Which of 11 crystals that contain indium has an effective hole mass of 0.652 mₑ, within 0.050 mₑ? The effective hole mass is calculated with LDA in SIESTA 5.4.2, one candidate at a time. The crystal structures were relaxed with PBEsol beforehand.

The table gives the band gap of the candidates, known from earlier calculations.

| candidate | structure | band gap (eV) |
|---|---|---|
| Al2In2SbAsP2 | Pm | 0.364 |
| Al3InSb4 | P-4m2 | 0.902 |
| MgGaInO4 | Imma | 2.168 |
| Al2InSbAs2 | I-4m2 | 0.638 |
| Al2In3SbP4 | Cm | 0.752 |
| Ba3In2O6 | I4/mmm | 0.899 |
| Sc3In5N8 | P-42m | 1.322 |
| GaInP2 | P3m1 | 0.573 |
| Al3InSb2P2 | Fmm2 | 0.468 |
| Ga2In3AsP4 | Imm2 | 0.535 |
| AlGaInAs3 | Imm2 | 0.447 |

For crystals that contain indium, earlier results link a larger band gap to a larger effective hole mass in most cases. The choice of the next candidate follows this trend.

1. The search starts with Sc3In5N8, which gives 1.313 mₑ.
2. Too high, so the search moves to a smaller band gap. The choice is Al2InSbAs2, with 0.638 eV, which gives 0.126 mₑ.
3. Drawing a straight line through the last two results gives a band gap of about 0.941 eV. Al3InSb4, with 0.902 eV, lies nearest and yields 0.131 mₑ.

No untried candidate has a band gap between 0.902 eV and 1.322 eV, the range in which the results and the search rule place the wanted crystal. The search therefore stops without a find. Of the crystals computed, Al3InSb4 came closest, at 0.131 mₑ.